The question is which of 10 crystals that contain bromine has a density of 3.0 g/cm³, within 0.2 g/cm³. The density is calculated for one candidate at a time with PBE in VASP.

The mean atomic mass is already known for every candidate, as listed below.

```
candidate	mean atomic mass (u)
FeBr4 (I-43m)	75
Tl2Br (P6/mmm)	163
La5PdBr2 (P6/mmm)	120
Ti3Br (Fm-3m)	56
BaCaBr4 (F-43m)	83
AgBr (rock salt)	94
Si5Br2 (Pmmm)	43
Be3Br (P1)	27
Ba2Br (P4/mmm)	118
Au3Br (P6_3/mmc)	168
```

Earlier results show that, for crystals that contain bromine, those with a higher mean atomic mass mostly have a higher density. The choice of candidates follows this.

1. Starting with Ti3Br, the calculated density is 5.3 g/cm³.
2. That is too high, so the next candidate should have a lower mean atomic mass: Be3Br, with 27 u. It gives 2.9 g/cm³.

That is within tolerance, so this crystal is the answer to the search.